Ge (diamond): setting the width of the top valence band by adjusting the pressure

The aim was a width of the top valence band of 4.15 eV for Ge (diamond), within 0.03 eV, by adjusting the pressure. All runs were r2SCAN calculations in the unnamed plane-wave code. I should mention that I'm limited to -2, -1, 0, 0.9, 2.1, 4.5, 9, 22.5 and 30 GPa, and runs at any other setting aren't possible.

Starting at 0 GPa, I obtained 4.01 eV.

This falls short of the target. With only one point it is unclear in which direction to move, so the next run was at 4.5 GPa, which gave 4.29 eV.

Going by a straight line through the two most recent runs, the target should lie near 2.25 GPa. I used the nearest available setting, 2.1 GPa, which gave 4.15 eV.

That falls within the tolerance, so no further runs were needed.